**A target minimum direct gap among crystals of space group R3m**

The question is which of 13 crystals of space group R3m has a minimum direct gap of 2.356 eV, within 0.100 eV. We calculate the minimum direct gap one candidate at a time, with r2SCAN in GPAW. The structures used here were not relaxed with the same method. They had been relaxed earlier with PBEsol.

For every candidate we already have the mean atomic mass, and the table gives it.

| candidate | mean atomic mass (u) |
|---|---|
| AlGaSbAs | 73.3 |
| MgHgSe2 | 95.7 |
| AlInO3 | 38.0 |
| Mg2Hg2TeSe3 | 101.8 |
| CaTiO2F2 | 26.3 |
| Mg2AsCl | 39.7 |
| AlAgS2 | 49.7 |
| GeSn3Te4 | 117.4 |
| AgAuI2 | 139.7 |
| AlInAsP | 61.9 |
| AlBPN | 20.7 |
| CsLiTa2O6 | 59.8 |
| Zn2TeS | 72.6 |

Earlier results for crystals of space group R3m show that those with a higher mean atomic mass mostly have a smaller minimum direct gap, and this guides the choice. For CaTiO2F2, the first candidate, the minimum direct gap is 3.233 eV. Since the value is too high, we pick a candidate with a higher mean atomic mass. That is AlAgS2, at 49.7 u, which yields 2.378 eV. This is the crystal we were looking for, and the search ends here.